We look for the shear strain between [001] and [110] that gives NaNbO3 (P4mm) a band gap of 1.985 eV, to within 0.010 eV. Each run is a PBEsol calculation in Quantum ESPRESSO. For this search, the available settings are 0, +1.8, +3.6 and +5.4 %. Values in between cannot be calculated.

We start at 0 %. The result is 1.700 eV. The first run used the setting at one end of the range. Its result was too low. Only settings on one side remain, so +1.8 % comes next. It gives 1.888 eV. Right direction, too short a step. We go on to +3.6 % and get 1.938 eV. Draw a straight line through the last two results. It hits the target at about +5.3 %. We run the nearest setting, +5.4 %, and get 1.982 eV. Close enough. The target of 1.985 eV is reached, and the search ends after four runs.